## Ga2BAs2P (Imm2): the biaxial strain in the (001) plane required for a given mean nearest-neighbour distance

For Ga2BAs2P (Imm2), the biaxial strain in the (001) plane was sought at which the mean nearest-neighbour distance equals 2.1787 Å, within 0.0010 Å. The answer was obtained from LDA calculations in SIESTA. Runs can only be carried out at the following settings: 0, +1, +2 and +3 %.

A first run was made at 0 % and gave 2.1701 Å. Because the result so far was too low and stretching a crystal usually moves its atoms apart, +2 % was chosen next. It gave 2.1871 Å. The last two runs, joined by a straight line, reach the target at about +1.0 %. The run at +1 %, the nearest available setting, gave 2.1786 Å. The tolerance is met by this value, so the search was concluded.

The table below gives every run mentioned above, in the sequence in which it was carried out.

| strain (%) | mean nearest-neighbour distance (Å) |
|---|---|
| 0 | 2.1701 |
| 2 | 2.1871 |
| 1 | 2.1786 |